Target mean nearest-neighbour distance within crystals of space group Aem2

The target is a mean nearest-neighbour distance of 3.0689 Å, within 0.0300 Å. The candidates are 14 crystals of space group Aem2. One candidate at a time is calculated with PET-MAD-S 1.6 in UPET 0.3.1. The candidates and their known mean atomic masses are listed below.

```
candidate    mean atomic mass (u)
AlGaAg2S4                      55
Cu2HgGeTe4                    114
AlIn3SbP3                      73
Hf3TaSiC                      126
MgZnSnSe4                      75
Ag2GePbS4                      78
GaAuGeTe4                     121
La2BiSb3                      142
SrHfBi2Sb2                    155
ZnCu2GeSe4                     73
CaZnSnSe4                      77
ZnIn2Se4                       87
CdCu2SiSe4                     73
MgZnCdHgSe4                    90
```

Earlier results for crystals of space group Aem2 show a trend. Those with a higher mean atomic mass mostly have a larger mean nearest-neighbour distance. This guides the choice of candidate.

Candidate one is ZnIn2Se4. The calculated value is 2.5237 Å.

The target is higher. Hence SrHfBi2Sb2 is tried, whose mean atomic mass is higher at 155 u. Its value is 3.0680 Å.

With this result the search is complete after two runs. This crystal is the answer.